**Searching crystals that contain indium for a target minimum direct gap**

We look among 15 crystals that contain indium for a minimum direct gap of 1.8 eV, within 0.1 eV. The minimum direct gap is computed for a single candidate at a time, using PW91 in GPAW. The crystal structures were relaxed beforehand with a different method, PBE.

The table below gives the mean atomic mass of each candidate, which is known in advance.

| candidate | mean atomic mass (u) |
|---|---|
| InAlSb2 (R3m) | 96.3 |
| Sc5AlIn2N8 (P3m1) | 37.1 |
| ScInSe3 (R-3c) | 79.3 |
| In2Ge2O7 (C2/m) | 44.3 |
| GaIn3O6 (R3) | 51.0 |
| YAl2Ga4InN8 (Cm) | 40.5 |
| In2S3 (R-3) | 65.2 |
| GaInAsP (Pmn2_1) | 72.6 |
| InGe2SbTe5 (Cm) | 113.3 |
| YGa4InN6 (Cm) | 47.2 |
| Sc2InN3 (P-3m1) | 41.1 |
| In2Si2O7 (C2/m) | 36.2 |
| ScInCu2O4 (P-3m1) | 43.9 |
| YAl2InN4 (Pmm2) | 39.2 |
| AlGaIn2S6 (R3) | 51.9 |

Earlier results give a useful hint, at least for crystals that contain indium. The mean atomic masses and minimum direct gaps mostly move in opposite directions. So a candidate with a higher mean atomic mass likely has a smaller minimum direct gap.

The search begins with GaIn3O6. The calculation gives 1.3 eV.

To bring the value up, we need a lower mean atomic mass. In2Si2O7 has 36.2 u and gives 2.7 eV.

A linear estimate puts the ideal mean atomic mass at about 45.7 u. Among those left, In2Ge2O7 is nearest with 44.3 u. It gives 1.8 eV.

This crystal is the one that was sought, and the search stops.